Which of 10 crystals of three elements has a bulk modulus of 179.3 GPa, within 5.0 GPa? Candidates are calculated one at a time with PET-OMat-S using UPET. The table below lists the volume per atom of each candidate. These values come from earlier calculations.

| candidate | structure | volume per atom (Å³) |
|---|---|---|
| TaW2Mo | Ama2 | 16.851 |
| Ga7P5N2 | R3m | 18.181 |
| CoIr3Si4 | Pm | 13.798 |
| Zr2TaSi2 | P4/mbm | 17.723 |
| VIrSi | half-Heusler | 15.845 |
| GeSn3C2 | I-4m2 | 20.388 |
| CaZrPt4 | F-43m | 18.243 |
| ScBO3 | R-3c | 10.277 |
| CuAg2Ir3 | P3m1 | 15.101 |
| Sn3SeS2 | P-3m1 | 25.903 |

Among crystals of three elements, a larger volume per atom usually goes with a lower bulk modulus. The search uses this to pick the next candidate. First, Sn3SeS2 is calculated. It gives 53.0 GPa. The value falls short of the target. The search moves to a smaller volume per atom. Zr2TaSi2 has 17.723 Å³ and gives 153.0 GPa. The last two results, joined by a straight line, suggest a volume per atom of about 15.572 Å³. VIrSi is nearest among those left, at 15.845 Å³. It gives 176.4 GPa. This matches the target of 179.3 GPa within the tolerance. The search ends with this crystal.